A crystal with a transverse speed of sound of 1.2 km/s, within a tolerance of 0.1 km/s, is sought among 10 crystals of space group I4/mmm. Calculations are performed one crystal at a time, with PET-OMAD-S in UPET 0.3.1. For each candidate, the volume per atom has been obtained in earlier calculations. These values are listed here.

```
candidate	volume per atom (Å³)
WMo2	15.453
Ca2ZnN2	15.619
NbAl3	15.655
Cs2HgO2	27.422
HfTi2CN2	10.353
Ti2VCN2	9.159
Rb2HgO2	23.944
Sr2HgH6	12.364
LaOs2Si2	17.570
K2HgO2	20.966
```

In earlier results for crystals of space group I4/mmm, the volume per atom and the transverse speed of sound mostly move in opposite directions: a larger volume per atom goes with a lower transverse speed of sound. This trend is used in selecting the next candidate.

HfTi2CN2 was calculated first and yielded 4.5 km/s. As the last result is too high, Rb2HgO2, with a larger volume per atom (23.944 Å³), was calculated next and gave 1.5 km/s. Joining the last two results by a straight line, the target corresponds to a volume per atom of approximately 25.303 Å³. The calculation for Cs2HgO2, the nearest remaining candidate at 27.422 Å³, gave 1.3 km/s. The value falls within the tolerance, so the search was stopped at this crystal.